# Identification of a crystal with a prescribed transverse speed of sound among crystals that contain niobium

Which of 15 crystals that contain niobium has a transverse speed of sound of 5.07 km/s, to within 0.08 km/s, is determined by calculating one candidate after another with PET-OMat-S in UPET 0.3.1.

The candidates are listed below together with their mean nearest-neighbour distance, taken from earlier calculations.

```
candidate     structure  mean nearest-neighbour distance (Å)
ZrHfNbN3           P3m1                                 2.24
Ta4Nb2N3             Cm                                 2.16
Nb3CrN4            Imm2                                 2.17
Hf2NbCN2           P3m1                                 2.23
TiNbAl3NiRu4       Amm2                                 2.58
Ti2NbCN2           I4mm                                 2.12
ZrTiNbN3           I4mm                                 2.15
Hf2NbMoN4          P3m1                                 2.24
NbGaRhRu           P4mm                                 2.65
Ta3NbN4            C2/c                                 2.21
Zr3Hf2NbN6         P3m1                                 2.26
TaNb4C5            Amm2                                 2.28
TiNbO4           I4_1md                                 2.00
TaNb5C6            Amm2                                 2.28
HfTiNbN3          P-3m1                                 2.19
```

For crystals that contain niobium, a larger mean nearest-neighbour distance has been found in earlier results to go mostly with a lower transverse speed of sound, and the selection was guided accordingly.

1. A first calculation is performed for Nb3CrN4 and yields a transverse speed of sound of 4.85 km/s.
2. This result is too low, so a crystal with a smaller mean nearest-neighbour distance is taken next: Ti2NbCN2, with a mean nearest-neighbour distance of 2.12 Å. It gives 5.13 km/s.

As this value lies within the tolerance of the target, the search among the crystals was concluded with this candidate.